Target minimum direct gap of SrCl2 (fluorite): scan over thickness of a film with (110) faces

We searched for the thickness of a film with (110) faces that brought the minimum direct gap of SrCl2 (fluorite) to 5.095 eV, within 0.010 eV, using r2SCAN calculations in VASP. Only the settings 7.3, 12.2, 17.1 and 22 Å were accessible to the calculations.

Starting at 17.1 Å, the calculation returned 5.338 eV. Because the value was too high and one run could not tell the direction, the next run was placed at 12.2 Å. It gave 5.290 eV. The last step went the right way but not far enough, so the next run was made further on, at 7.3 Å. It gave 5.100 eV. This was within the tolerance, and the search ended there.

Below, the runs are listed in the order they were made.

| thickness (Å) | minimum direct gap (eV) |
|---|---|
| 17.1 | 5.338 |
| 12.2 | 5.290 |
| 7.3 | 5.100 |